We now ask which of 12 cadmium-doped crystals has a substitution energy of 3.5 eV, within 0.1 eV, calculating the substitution energy for one candidate at a time with PET-OMat-S in UPET. Earlier calculations provide the distance to the site's neighbours for each of the candidates, and we collect these values in the table that follows.

| candidate | crystal structure | defect | mean distance to neighbours (Å) |
|---|---|---|---|
| MgZnAg6 | P4/mmm | Cd-doped, cell of 32 atoms | 2.9579 |
| ZrZn2 | cubic Laves | Cd-doped, cell of 24 atoms | 2.6936 |
| FeCo | CsCl type | Cd-doped, cell of 32 atoms | 2.5869 |
| Al3Ga2In3N8 | P3m1 | Cd-doped, cell of 48 atoms | 2.2531 |
| Ga3InN4 | P3m1 | Cd-doped, cell of 32 atoms | 2.2030 |
| Mg2Mn2N | Cmmm | Cd-doped, cell of 30 atoms | 2.9989 |
| Li2S | antifluorite | Cd-doped, cell of 48 atoms | 2.5473 |
| Mg2VBr6 | P-31m | Cd-doped, cell of 27 atoms | 2.7863 |
| Ga3SbAsP | P3m1 | Cd-doped, cell of 24 atoms | 2.5996 |
| In2AsP | P3m1 | Cd-doped, cell of 36 atoms | 2.6255 |
| K3Au3Sb2 | R-3m | Cd-doped, cell of 32 atoms | 2.8002 |
| CaGa2O4 | spinel | Cd-doped, cell of 28 atoms | 2.1708 |

Within cadmium-doped crystals, earlier results show that a lower substitution energy is mostly found together with a larger distance to the site's neighbours, and we let this guide the choice.

The search opens with Cd-doped In2AsP, whose calculated substitution energy is 0.5 eV. As the last result is too low, we pick Cd-doped CaGa2O4, whose distance to the site's neighbours of 2.1708 Å is smaller, and find 3.5 eV. Since this is within the tolerance of the target, this crystal is the one we were looking for.